# Protocol: finding a chosen volume per atom within a set of crystals that contain antimony

This experiment searches 9 crystals that contain antimony for a volume per atom of 18.33 Å³, allowing 0.70 Å³ either way. Each candidate is calculated separately with PBEsol, using VASP 6.6.1. As a guide, the mean atomic mass of each candidate, already known, is listed in the following table.

<table>
<tr><th>candidate</th><th>structure</th><th>mean atomic mass (u)</th></tr>
<tr><td>Al2In3Sb5</td><td>I-4m2</td><td>100.7</td></tr>
<tr><td>MnPd2Sb</td><td>Heusler</td><td>97.4</td></tr>
<tr><td>AlIn4Sb2As3</td><td>R3m</td><td>95.5</td></tr>
<tr><td>Na2Ni3SbO8</td><td>R-3m</td><td>33.7</td></tr>
<tr><td>TiNi2Sb</td><td>P6_3/mmc</td><td>71.8</td></tr>
<tr><td>PtSb2</td><td>P-3m1</td><td>146.2</td></tr>
<tr><td>Ca3Li3SbAsP</td><td>P-6</td><td>41.0</td></tr>
<tr><td>ScTiSb2O6</td><td>Pmm2</td><td>43.2</td></tr>
<tr><td>B6Sb</td><td>R-3m</td><td>26.7</td></tr>
</table>

A guide for the search comes from earlier results for crystals that contain antimony. Within this group, a higher mean atomic mass mostly goes with a larger volume per atom. The first candidate is AlIn4Sb2As3, with a volume per atom of 29.70 Å³. The value is too high, so the search turns to a lower mean atomic mass: Ca3Li3SbAsP, at 41.0 u, gives 21.23 Å³. Because the last result exceeds the target, B6Sb is taken next for its lower mean atomic mass of 26.7 u. Its result is 10.24 Å³. The straight line through the two latest results reaches the target at a mean atomic mass near 37.2 u, so Na2Ni3SbO8, at 33.7 u the nearest remaining choice, is calculated next. It gives 11.19 Å³. The search ends here without a match. From the results so far and the rule that guided the search, the wanted crystal should have a mean atomic mass between 33.7 u and 41.0 u, but none of the untried candidates falls in that range. The closest result was that of Ca3Li3SbAsP, with 21.23 Å³.